# Finding the biaxial strain in the (001) plane that gives Si7Ge3C4 (Imm2) a chosen volume per atom

Runs in VASP with PBEsol are used to find the biaxial strain in the (001) plane at which the volume per atom of Si7Ge3C4 (Imm2) comes to 14.6 Å³, to within 0.1 Å³. Runs are possible only at -3, -1.5, 0, +1.5 and +3 %.

The first run, at 0 %, gives 14.1 Å³.

The value so far is too low. Since stretching a crystal usually gives it more volume, the next setting is +1.5 %, on the side this points to. It gives 14.3 Å³.

On a linear estimate the target lies at about +3.7 %. The nearest setting that can be used is +3 %. It gives 14.6 Å³.

That is within the tolerance, so the search ends here.